The task is to find which of 13 crystals with the rock-salt structure has a lattice parameter a of 5.5435 Å, within 0.0700 Å. The lattice parameter a is calculated one candidate at a time with LDA in VASP. The mean atomic mass of every candidate was known beforehand. Here it is:

| candidate | mean atomic mass (u) |
|---|---|
| TaSb | 151.4 |
| TiH | 24.4 |
| PtRh | 149.0 |
| RuBi | 155.0 |
| MoSb | 108.9 |
| AlRu | 64.0 |
| WGe | 128.2 |
| LiH | 4.0 |
| SnTe | 123.2 |
| LuSe | 127.0 |
| SnO | 67.4 |
| VSi | 39.5 |
| AsTe | 101.3 |

Earlier results for crystals with the rock-salt structure show that those with a higher mean atomic mass mostly have a larger lattice parameter a. That gives a sensible way to choose which candidate to try. The search begins with LiH. Its lattice parameter a is 3.8996 Å. This is less than the target, which points toward a higher mean atomic mass. WGe, with 128.2 u, gives 5.0707 Å. Since the value falls short, the next candidate is TaSb, whose mean atomic mass of 151.4 u is higher. The result is 5.5418 Å. This is close enough to the target of 5.5435 Å, so the search ends here, after three runs.